Picking one of the crystals that contain oxygen by its volume per atom

We have 10 crystals that contain oxygen. We want one with a volume per atom of 14.431 Å³, give or take 0.200 Å³. Each candidate is calculated separately with r2SCAN in VASP 6.6.1. The mean atomic mass does not need to be calculated. The table below gives it for every candidate.

```
candidate    structure  mean atomic mass (u)
BaMgHfTiO6       F-43m                    48
In2Pb3O6        I4/mmm                    86
BaSrZrHfO6        P4mm                    59
Ta3NbAl4O16       Immm                    42
MgTiO3            Pnma                    24
Sr2HfTiO6       P4/mmm                    50
SrCaRu2O6       P4/mmm                    43
BaZr2SnO6         Cmcm                    53
Sr3Zr2PbO9      P4/mmm                    53
BaTiO3            P3m1                    47
```

Earlier results for crystals that contain oxygen show a trend. Those with a higher mean atomic mass mostly have a larger volume per atom. We use this to guide our choice.

1. First we calculate In2Pb3O6. The result is 16.084 Å³.
2. The target is lower than this. We move to a crystal with a lower mean atomic mass. That is BaSrZrHfO6, at 59 u. The result is 14.360 Å³.

This crystal fits. The search is over.